# Adjusting pressure to reach a target density of states near the Fermi level in Zr2PbO3 (P-6m2)

Target: a density of states near the Fermi level of 0.456 states/eV per atom for Zr2PbO3 (P-6m2), within 0.005 states/eV per atom. Setting varied: pressure. Method: PBEsol in GPAW 26.7.0. Keep in mind that the calculations are available at 0, 3, 6 and 9 GPa and at no other settings.

A first calculation at 6 GPa returns 0.483 states/eV per atom. Too high. One run is not enough to know which way to go, so the next run is at 0 GPa. It gives 0.549 states/eV per atom.

Fitting a straight line to the last two runs gives about 8.5 GPa. The nearest available setting, 9 GPa, yields 0.456 states/eV per atom. That meets the target within the tolerance, which ends the search after three runs.